Using PBEsol in Quantum ESPRESSO 7.5, we searched for the pressure at which the lattice parameter c of BaZrAl2O6 (P4/mmm) equalled 7.325 Å within 0.010 Å. Calculations were limited to the settings 0, 5, 10 and 20 GPa.

Starting at 0 GPa, we found 7.443 Å. Given a value that was too high, and given that pressure usually shortens the lattice parameters, the search moved to 5 GPa. The calculation returned 7.380 Å. The linear estimate from the last two runs was about 9.4 GPa. The closest setting available was 10 GPa, and it gave 7.324 Å. The result was close enough to 7.325 Å, within the tolerance, and the search stopped here.

The runs, in the order in which they were made, were as follows.

```
pressure (GPa),c (Å)
0,7.443
5,7.380
10,7.324
```